Using PBE in GPAW 26.7.0, we look for the thickness of a film with (001) faces that brings the surface energy of SrCaGe (Pnma) to 0.609 J/m², with a tolerance of 0.001 J/m². The available settings are limited to 4.6, 9.2, 13.8 and 18.4 Å.

The first calculation is done at 9.2 Å. It comes out at 0.594 J/m². The result falls short of the target, but one point alone gives no direction. A second run at 13.8 Å yields 0.607 J/m².

The last step went the right way but not far enough, so we go on to 18.4 Å. It gives 0.609 J/m². This is close enough to the target, and no further runs are needed.

All the runs from this section are collected in the following table, in the order in which they were done.

```
thickness (Å)  surface energy (J/m²)
9.2                            0.594
13.8                           0.607
18.4                           0.609
```